Searching films that contain titanium for a wanted surface energy

We search 15 films that contain titanium for one with a surface energy of 0.61 J/m², allowing 0.08 J/m² either way. Each candidate is calculated on its own, with PBE in CP2K. Before we start, it helps to look at the mean nearest-neighbour distance of each candidate. These values come from earlier calculations:

| candidate | crystal structure | film | mean nearest-neighbour distance (Å) |
|---|---|---|---|
| TiCuO2(11-20) | R-3m | 5.8 Å | 1.921 |
| TiO2(100) | rutile | 13.9 Å | 1.874 |
| TiSiGe(001) | C2/c | 4.3 Å | 2.528 |
| ZrTiN2(110) | P4/mmm | 11.1 Å | 2.170 |
| LaTi2TaO8(100) | I-4m2 | 10.6 Å | 1.873 |
| ZrTiNb2N4(010) | C2/m | 7.8 Å | 2.078 |
| CaTi2O5(010) | Pmmn | 11.8 Å | 1.890 |
| HfTiO4(100) | C2 | 9.7 Å | 1.888 |
| SrTiO3(100) | I4/mcm | 5.5 Å | 1.979 |
| TiRh2W(110) | P4/mmm | 5.9 Å | 2.598 |
| TiNbC(11-20) | P3m1 | 4.6 Å | 2.055 |
| Ti2NbCN2(001) | Immm | 18.3 Å | 2.121 |
| TiIrSi2(100) | Pmn2_1 | 3.9 Å | 2.468 |
| TiCu(001) | P4/nmm | 5.9 Å | 2.601 |
| TiGe2(010) | Fddd | 10.8 Å | 2.635 |

To choose well, we use what earlier results show for films that contain titanium, namely that a larger mean nearest-neighbour distance mostly comes with a higher surface energy.

First we calculate SrTiO3(100) and get a surface energy of 0.83 J/m².

To bring the value down, we go to a crystal with a smaller mean nearest-neighbour distance: CaTi2O5(010), at 1.890 Å. This gives 0.65 J/m².

We have found our crystal, so the search is finished.